Matching a required formation energy within crystals that contain aluminium

Objective: identify which of 14 crystals that contain aluminium has a formation energy of -0.66 eV/atom, within 0.10 eV/atom. The formation energy is calculated with SevenNet-0 in SevenNet 0.13.0, one candidate at a time.

Known mean nearest-neighbour distances of the candidates, from earlier calculations, are as follows.

```
candidate,mean nearest-neighbour distance (Å)
GaAlN2 (R3m),1.922
AlGaTeSeS (Cc),2.392
TiAlO3 (P6_3/mmc),1.965
Al2Fe5 (R-3m),2.453
Al4NiIr2Ru (R-3m),2.560
AlIn2SbAs2 (P3m1),2.605
AlGa3In2N6 (P3m1),1.989
AlIn2As3 (P3m1),2.573
Al5GaP6 (P3m1),2.382
Pr2TiAlO6 (R-3),2.026
AlCo2W (P4/mmm),2.520
ScZnAlO4 (R3m),1.948
Al6PN5 (P3m1),1.936
AlCuTe2 (Pmn2_1),2.583
```

Among crystals that contain aluminium, mean nearest-neighbour distance and formation energy mostly rise together in earlier results: a larger mean nearest-neighbour distance goes with a higher formation energy. The search uses this.

The first candidate is GaAlN2, with a formation energy of -0.98 eV/atom. The result is below the target, so the next candidate has a larger mean nearest-neighbour distance: Pr2TiAlO6, at 2.026 Å. It gives -3.20 eV/atom. The value for Pr2TiAlO6 is further from the target than before, which the rule of thumb does not predict. Other factors besides the mean nearest-neighbour distance apply, and the search proceeds. Since the value falls short of the target, AlIn2SbAs2 is chosen next for its larger mean nearest-neighbour distance of 2.605 Å. Result: -0.24 eV/atom. By a linear estimate from the last two results, the target lies at a mean nearest-neighbour distance near 2.523 Å. AlCo2W, at 2.520 Å, is the closest remaining candidate and gives -0.21 eV/atom. Contrary to expectation, the result for AlCo2W moved away from the target. This shows that the mean nearest-neighbour distance does not account for everything. The search continues from here. To bring the value down, a crystal with a smaller mean nearest-neighbour distance is taken: AlGaTeSeS, at 2.392 Å. Its result is -0.70 eV/atom. This crystal meets the target of -0.66 eV/atom within tolerance. The search ends after five runs.